The aim was to find the biaxial strain in the (100) plane that brings the density of InCo2Sb (C2/m) to 9.385 g/cm³, within 0.020 g/cm³. I calculated it with PBEsol in VASP 6.6.1. Only the settings -4.5, -3, -1.5 and 0 % are open to calculation here.

At 0 %, the first run gives 9.227 g/cm³.

So far the value is too low. Since stretching a crystal usually lowers its density, I moved to -3 %, which gives 9.530 g/cm³.

A straight line through the two latest runs points to about -1.6 %. The nearest available setting is -1.5 %, where I obtained 9.384 g/cm³.

With this result the search is finished, after three runs in total.

The table below records every run, in the order in which I performed them.

| strain (%) | density (g/cm³) |
|---|---|
| 0 | 9.227 |
| -3 | 9.530 |
| -1.5 | 9.384 |